### Finding the thickness of a film with (10-10) faces that gives AlCuO2 (P6_3/mmc) a chosen minimum direct gap

For AlCuO2 (P6_3/mmc), the thickness of a film with (10-10) faces is sought at which the minimum direct gap comes to 2.39 eV (within 0.02 eV). The runs use PBEsol+U in SIESTA. The crystal structures were relaxed beforehand with HSE06. Runs are possible only at the following settings: 4.9, 7.4, 9.9 and 12.3 Å.

A first run at 7.4 Å yields 2.54 eV.

Too high. With one run the direction is unknown, so a second run is made at 12.3 Å. It gives 2.40 eV.

This matches the target of 2.39 eV within the tolerance, so the search ends after two runs.